At what biaxial strain in the (001) plane does the Drude plasma energy of Pt2Si (I4/mmm) reach 7.46 eV, to within 0.06 eV? Calculations with PBEsol in VASP answer the question. Only certain settings are open to the calculations here, namely -3, -1.5, 0, +1.5 and +3 %.

The first run, at 0 %, gives 7.21 eV.

So far the value is too low, and with a single run there is no telling which direction helps. At -1.5 %, the second run gives 7.44 eV.

The result is within the tolerance, so the search finishes after two runs.